Among 12 crystals that contain gallium, we looked for one with a maximum zone-centre phonon frequency without LO shift of 210 cm⁻¹, within 20 cm⁻¹. The maximum zone-centre phonon frequency without LO shift was calculated with CHGNet 0.3.0+D3(BJ) in the chgnet package, candidate by candidate. Each candidate had a mean nearest-neighbour distance from previous calculations. These values are listed below.

```
candidate     structure  mean nearest-neighbour distance (Å)
Sc3Ga3WO12           R3                               1.9519
Al2GaN3            P3m1                               1.8973
Al2GaAsP2          Imm2                               2.3636
GaP         zinc blende                               2.3564
Ga3As2N           I-4m2                               2.2359
GaSe              P-6m2                               2.4454
GaTe              P-6m2                               2.5467
GaCuSe2           I-42d                               2.3967
GaSb        zinc blende                               2.6394
GaAs        zinc blende                               2.4406
GaS               P-6m2                               2.3433
GaAlSb2             R3m                               2.6396
```

Earlier results for crystals that contain gallium showed a pattern. Those with a larger mean nearest-neighbour distance mostly had a lower maximum zone-centre phonon frequency without LO shift. This guided the choice. A first calculation on GaP gave a maximum zone-centre phonon frequency without LO shift of 242 cm⁻¹. The result was above the target. We chose GaCuSe2, whose mean nearest-neighbour distance was larger at 2.3967 Å. It gave 199 cm⁻¹. That was within the tolerance, so this crystal was the one sought. No more crystals were tried.